Matching a wanted electron affinity within sheets that contain bismuth

Question: which of 9 sheets that contain bismuth has an electron affinity of 4.275 eV, within 0.020 eV? The electron affinity is calculated one candidate at a time with PBE0@PBE in GPAW 26.7.0. The calculations used structures previously relaxed with r2SCAN+D3(BJ).

From earlier calculations, the band gap of each candidate is known:

```
candidate,form,band gap (eV)
Bi3SbTe6,single layer,1.91
BiSb3Te6,single layer,1.77
Bi2Se3,2 layers,1.56
Bi2Sb2Te5S,2 layers,1.32
BiClO,single layer,4.47
BiBr3,2 layers,4.36
BiSb3Te3Se3,2 layers,1.18
Bi5SbTe9,2 layers,1.44
Bi2Sb4Te3Se6,single layer,1.78
```

Earlier results for sheets that contain bismuth show that those with a larger band gap mostly have a smaller electron affinity. This guides the choice of the next candidate. Run 1, BiSb3Te6: 3.842 eV. Below target. Next is BiSb3Te3Se3, with a smaller band gap of 1.18 eV: 4.285 eV. That is within the tolerance around the target of 4.275 eV, so this crystal is the answer. The search took two runs.